## Which biaxial strain in the (001) plane gives Sr2TiRuO6 (I4/m) the wanted volume per atom

At which biaxial strain in the (001) plane does the volume per atom of Sr2TiRuO6 (I4/m) reach 12.51 Å³, within 0.03 Å³? We answer this with SevenNet-0 calculations in SevenNet. Runs are restricted to -1.2, 0, +1.2 and +2.4 %, and no other settings can be requested.

At +2.4 %, the calculation gives 12.71 Å³. So far the result is too high. It is known that stretching a crystal usually gives it more volume, so 0 % is the next setting to try. It gives 12.36 Å³.

A straight line through the two latest runs hits the target near +1.0 %, so the next run is at +1.2 %. It gives 12.53 Å³. This is within the tolerance, so the search ends.